**Control of strain normal to the plane in ZnCdSeS (R3m) by biaxial strain in the (0001) plane**

This section searches for the biaxial strain in the (0001) plane that gives ZnCdSeS (R3m) a strain normal to the plane of -0.313 %, with a tolerance of 0.070 %. All runs use PBEsol+U, as implemented in VASP. Calculations are available only at -1, -0.5, +0.5 and +1 %.

The first run, at -0.5 %, gives 0.353 %.

Given that a crystal that is stretched in a plane usually gets thinner across it and that the present value is too high, the next run uses +0.5 %. Its result is -0.352 %.

At +0.5 % the value is -0.352 %, which meets the target of -0.313 %. The search took two runs.

Exactly -0.313 % would require about +0.445 %, as interpolation between the runs shows.